For CrMoN2 (P-3m1), the density is to be brought to 7.824 g/cm³ within 0.009 g/cm³ by choosing the biaxial strain in the (10-10) plane. Runs use MACE-MPA-0 in MACE 0.3.16. Calculations are limited to -0.5, 0, +0.5 and +1 %.

At 0 %, the first calculation gives 7.889 g/cm³. The value so far is too high. Since stretching a crystal usually lowers its density, the next setting is +1 %, on the side this points to. It gives 7.798 g/cm³. On a linear estimate the target lies at about +0.71 %. The nearest setting that can be used is +0.5 %. It gives 7.844 g/cm³. No available setting reaches 7.824 g/cm³ within the tolerance. The target sits between the neighbouring settings +0.5 % and +1 %, and a straight line between their results meets it at about +0.72 %. The nearer of the two is +0.5 %, which gives 7.844 g/cm³.